## Finding the share of Zn replaced by Mg that gives LiZnAs (half-Heusler) a chosen bulk modulus

At which share of Zn replaced by Mg does the bulk modulus of LiZnAs (half-Heusler) come to 48.9 GPa, within 0.6 GPa? The following runs with PBEsol in VASP settle this. The available settings are 0, 25, 50, 75 and 100 %. Calculations at any other setting cannot be requested.

A first run at 0 % yields 60.4 GPa.

The first run used the setting at one end of the available range, and its result was too high. That leaves only the settings on one side, so the workflow moves on to 50 %, which gives 54.0 GPa.

Fitting a straight line to the last two runs places the target at about 90 %. We take 100 %, the nearest available setting, which yields 49.1 GPa.

This meets the target within the tolerance, and the search is complete after three runs.